The aim is a band gap of 2.10 eV for KYS2 (R-3m), within 0.01 eV, and the pressure needed for it is determined by calculation (PBEsol, Elk 10.4.9). All calculations were performed on structures previously relaxed with PBE. Only the settings 0, 1, 2 and 3 GPa are available for the runs.

A first run was made at 0 GPa, giving 2.24 eV. Since the first run, at an extreme setting, gave a value that was too high, the settings on one side only are left. The next run is made with 2 GPa, giving 2.15 eV. According to a straight line through the last two points, the target lies at about 3.1 GPa. A run at the nearest setting, 3 GPa, yielded 2.11 eV. The result lies within the tolerance of the target, and no further runs are made. In total, three runs were required.